Minimum direct gap of Sc2HfGeO7 (Cm) as a function of biaxial strain in the (001) plane

We determine, with PBE calculations in CP2K, the biaxial strain in the (001) plane that brings the minimum direct gap of Sc2HfGeO7 (Cm) to 4.546 eV within 0.004 eV. Structural relaxation was done separately, with r2SCAN, before these calculations. The available settings are limited to -1, 0, +1 and +2 %.

The first run, at +2 %, gives 4.466 eV. With the extreme setting already giving too low a value, only settings in one direction are left to test. Next is 0 %, with a result of 4.528 eV. A straight line through the two latest runs meets the target at roughly −0.6 %. The next run is therefore at −1 %, the nearest available setting, giving 4.546 eV. This run is within the tolerance, and the search concludes after three runs.